Aim: among 9 crystals of space group I-42m, find one with a lattice parameter a of 5.556 Å (tolerance 0.060 Å). Each candidate is calculated in turn with vdW-DF-C09, using SIESTA 5.4.2.

The table gives the mean atomic mass of every candidate, already known before the search.

\begin{tabular}{lr}
\hline
candidate & mean atomic mass (u) \\
\hline
KLaNb2O6 & 46.0 \\
Cu2HgSnSe4 & 95.3 \\
KYNb2O6 & 41.0 \\
ZnAg2SnS4 & 66.0 \\
Au2HgSnSe4 & 128.6 \\
Li2ZnSnS4 & 40.8 \\
BaNa2SiSe4 & 65.9 \\
BaNa2SiS4 & 42.5 \\
KScNb2O6 & 36.6 \\
\hline
\end{tabular}

Guide for the search: among crystals of space group I-42m, the mean atomic mass and the lattice parameter a have mostly risen together in earlier results, a higher mean atomic mass going with a larger lattice parameter a. First candidate: KScNb2O6, lattice parameter a 5.486 Å. Since the last result is too low, tried Li2ZnSnS4 (a higher mean atomic mass, 40.8 u) and got 5.435 Å. The result for Li2ZnSnS4 runs counter to the rule and away from the target, which shows the mean atomic mass is not all that matters. The search goes on. Result below target. Next candidate BaNa2SiS4, whose mean atomic mass of 42.5 u is higher. It gives 7.067 Å. Result above target. Next candidate KYNb2O6, whose mean atomic mass of 41.0 u is lower. It gives 5.552 Å. This is the crystal sought (target 5.556 Å). Search stopped after four runs.